ZnS (zinc blende): the biaxial strain in the (111) plane is sought at which the density equals 4.08 g/cm³ within 0.01 g/cm³. Runs use r2SCAN in VASP. Runs are available only at -1, -0.5, 0, +0.5 and +1 %.

Starting at 0 %, the calculation gives 4.14 g/cm³. Current result: too high. Because stretching a crystal usually lowers its density, the search moves to +0.5 %. Result: 4.11 g/cm³. By a linear estimate the target lies at about +1.00 %. The next run is at the nearest available setting, +1 %: 4.08 g/cm³. This meets the target of 4.08 g/cm³ within tolerance, so no further runs are needed.

All runs described above are listed below in the order performed.

```
strain (%)  density (g/cm³)
0                      4.14
0.5                    4.11
1                      4.08
```